The question addressed here is what pressure gives NbN (rock salt) a Fermi velocity of 8.64 ×10⁵ m/s, to within 0.02 ×10⁵ m/s. Each step is a calculation with PBE, carried out in CP2K. The available settings are limited to 0, 4, 8 and 12 GPa.

The search begins at 0 GPa, which yields 8.38 ×10⁵ m/s. An undershoot at the very first run, which used the outermost setting, leaves a single direction open. Moving one step in that direction, to 4 GPa, gives 8.51 ×10⁵ m/s. A straight line through the last two runs reaches the target at about 8.0 GPa. The nearest available setting is 8 GPa, which gives 8.64 ×10⁵ m/s. The result falls within the tolerance, which completes the search.